Which of the crystals that contain indium has the wanted Debye temperature

Search over 10 crystals that contain indium for a Debye temperature of 305.80 K, within 10.00 K. Method: PBEsol. Program: GPAW 26.7.0. One candidate per run. The mean atomic mass of each candidate is already known:

| candidate | structure | mean atomic mass (u) |
|---|---|---|
| In2SbP | P-4m2 | 95.6 |
| ScAlIn2O6 | P4/mmm | 39.8 |
| In3AgP2Te2 | P-4m2 | 96.2 |
| LiGaInPt | F-43m | 96.6 |
| AlInBi2 | P-4m2 | 139.9 |
| InAuTe2 | P3m1 | 141.7 |
| Al2GaInS6 | R3 | 43.1 |
| Ga5InAs6 | P3m1 | 76.1 |
| Li2GaInTe4 | I-4 | 88.6 |
| Ga3InAs4 | P-43m | 78.0 |

For crystals that contain indium, earlier results indicate that the Debye temperature is mostly lower where the mean atomic mass is higher. The search uses this to decide which candidate to try.

The search starts with LiGaInPt. The result is 220.35 K. Too low. Next is a crystal with a lower mean atomic mass, Ga5InAs6 at 76.1 u. Result: 301.96 K. This crystal meets the target. Done.